At which pressure does the change in volume per atom of SrO (rock salt) reach −3.66 %, within 0.40 %? Calculations with rigid-ion Morse in LAMMPS answer this. Runs are possible only at the following settings: 2, 4, 6 and 8 GPa.

Starting at 8 GPa gives −8.13 %. Because the first run, at the end of the range, already came out too low, the search moves to the remaining side and continues with 6 GPa: −6.44 %. Taking the last two runs as a straight line, the target falls at about 2.7 GPa. The closest setting available, 2 GPa, yields −2.44 %. A straight line through the last two runs reaches the target at about 3.2 GPa. The nearest available setting, 4 GPa, gives −4.56 %. No available setting gives −3.66 % within the tolerance. It falls between the results for 2 GPa and 4 GPa, and the closer of these is 4 GPa, with −4.56 %. Linear interpolation suggests about 3.2 GPa.